The question was which of 12 crystals of space group P-4m2 had a maximum zone-centre phonon frequency without LO shift of 326.8 cm⁻¹, within 10.0 cm⁻¹. The maximum zone-centre phonon frequency without LO shift was calculated with PBEsol in VASP, one candidate at a time. For each candidate, the volume per atom was available from previous calculations, as the table shows.

```
candidate	volume per atom (Å³)
MgCu2Se2	19.17
Si3Ge	20.64
ZrHfO4	10.94
GaSbP2	24.22
Ga4Sb3P	26.24
BeHgS2	19.12
NaIn3P2Te2	30.92
NaIn3Sb2Te2	36.38
CdCuO2	11.73
HfSiGe2	24.21
Al4Sb3P	26.86
Sc3AgAs2Se2	27.07
```

The selection was guided by earlier results for crystals of space group P-4m2, in which the maximum zone-centre phonon frequency without LO shift was mostly lower where the volume per atom was larger.

The first crystal calculated was NaIn3P2Te2. Its maximum zone-centre phonon frequency without LO shift came out at 304.3 cm⁻¹. This was too low, so a crystal with a smaller volume per atom was taken next: Sc3AgAs2Se2, whose volume per atom was 27.07 Å³. It gave 280.4 cm⁻¹. The result for Sc3AgAs2Se2 moved away from the target, against the rule of thumb, so the volume per atom was not all that counted. The search went on. As the value was below the target, GaSbP2 was calculated next, having a smaller volume per atom, 24.22 Å³. It gave 305.2 cm⁻¹. A straight line through the last two results put the target at a volume per atom of about 21.74 Å³. Of the candidates left, Si3Ge came nearest, at 20.64 Å³, and it gave 486.6 cm⁻¹. A linear estimate from the last two results placed the target near a volume per atom of 23.79 Å³. The closest remaining candidate was HfSiGe2, with 24.21 Å³, which gave 327.7 cm⁻¹. The crystal examined last was accordingly the one being looked for.